# A target formation energy among crystals that contain aluminium

The task: find one of 11 crystals that contain aluminium whose formation energy is -2.053 eV/atom, within 0.060 eV/atom. We calculate candidates one by one with PBE in the unnamed code. Earlier work gives us the volume per atom for all candidates. The table collects them.

```json
[
  {"candidate": "AlIn3P4 (P-43m)", "volume per atom (Å³)": 24.89},
  {"candidate": "Al2Ga2InP5 (Imm2)", "volume per atom (Å³)": 21.91},
  {"candidate": "Al3GaIn4O12 (R3)", "volume per atom (Å³)": 10.78},
  {"candidate": "Mn4Al4Co3NiSi4 (P-43m)", "volume per atom (Å³)": 11.25},
  {"candidate": "Al2Ga3InP6 (P1)", "volume per atom (Å³)": 21.71},
  {"candidate": "Al2Sb6PN7 (Cm)", "volume per atom (Å³)": 17.22},
  {"candidate": "Zr4Al3Ga (Pmmm)", "volume per atom (Å³)": 19.22},
  {"candidate": "Sc4AlN5 (R-3m)", "volume per atom (Å³)": 10.88},
  {"candidate": "Al4AsPO3 (P-6m2)", "volume per atom (Å³)": 14.56},
  {"candidate": "Y2Sc3Al3N8 (Pmm2)", "volume per atom (Å³)": 11.35},
  {"candidate": "Al6Sb3AsP2 (P31m)", "volume per atom (Å³)": 25.68}
]
```

We draw on earlier results for crystals that contain aluminium. In these, a larger volume per atom mostly means a higher formation energy. That steers the choice.

Sc4AlN5 goes first. It gives -1.713 eV/atom. The result lies above the target. The next candidate needs a smaller volume per atom. We take Al3GaIn4O12 (10.78 Å³) and get -2.056 eV/atom. This is the crystal we are looking for, so the search ends.